### Which of the crystals of space group P4/mmm has the wanted density of states near the Fermi level

Our goal is a crystal with a density of states near the Fermi level of 0.34 states/eV per atom, allowing 0.01 states/eV per atom either way. There are 11 crystals of space group P4/mmm to choose from, and each calculation, done with rVV10 in VASP 6.6.1, covers one of them. The table below lists the volume per atom of each candidate, known from earlier calculations.

```
candidate	volume per atom (Å³)
FeSi2	12.713
TiNbN2	10.488
Al4Ni3Ru	12.633
CdPbS2	24.449
Al4CoNi3	12.111
AlGa	17.693
Al4Ni3Ag	13.325
ZrNbN2	11.748
CdSnSe2	26.337
CdSnS2	23.292
MgSnS2	22.246
```

This trend holds for crystals of space group P4/mmm in earlier results: a larger volume per atom mostly comes with a lower density of states near the Fermi level. It helps us decide which candidate to try.

The first candidate is Al4Ni3Ru. Its density of states near the Fermi level comes out as 0.37 states/eV per atom. Since the result exceeds the target, the next candidate has a larger volume per atom. This is Al4Ni3Ag (13.325 Å³), which gives 0.34 states/eV per atom. So this crystal is the one we were looking for.